### Screening crystals that contain sodium by Debye temperature

Goal: a Debye temperature of 189.2 K, to within 10.0 K. The candidates are 11 crystals that contain sodium. PET-OMAD-S calculations in UPET 0.3.1 are run for one at a time.

Below is the mean nearest-neighbour distance of each candidate, taken from earlier calculations.

| candidate | structure | mean nearest-neighbour distance (Å) |
|---|---|---|
| NaSnN | P6_3mc | 2.2958 |
| NaGe2 | CdI2 type | 2.6902 |
| NaAgCl2 | P-3m1 | 2.7555 |
| Na5Li3Te4 | P-43m | 3.0051 |
| NaSbF6 | Fm-3m | 1.9591 |
| NaTiS2 | R-3m | 2.5399 |
| Na2ZrMoO6 | R3 | 2.0189 |
| Na3ScIn2S6 | C2/m | 2.6663 |
| NaGe3 | Cu3Au type | 2.9819 |
| Na3LiTe2 | Pn-3m | 3.0709 |
| Na2HF | P4/mmm | 2.3452 |

A rule from earlier results applies to crystals that contain sodium. Those with a larger mean nearest-neighbour distance mostly have a lower Debye temperature. So the mean nearest-neighbour distance guides the choice.

We start with NaAgCl2. The result is 209.4 K.

The value is above the target. Next is NaGe3, with a larger mean nearest-neighbour distance of 2.9819 Å. It gives 242.2 K.

For NaGe3, the value went the wrong way. So mean nearest-neighbour distance alone does not decide the result. We continue. Since the result is above the target, I picked Na3LiTe2, with a larger mean nearest-neighbour distance of 3.0709 Å. Its result is 177.6 K.

By a straight line through the last two points, the target needs a mean nearest-neighbour distance near 3.0549 Å. Na5Li3Te4 is closest, at 3.0051 Å, and gives 188.1 K.

It meets the tolerance. This crystal is the answer, found after four runs.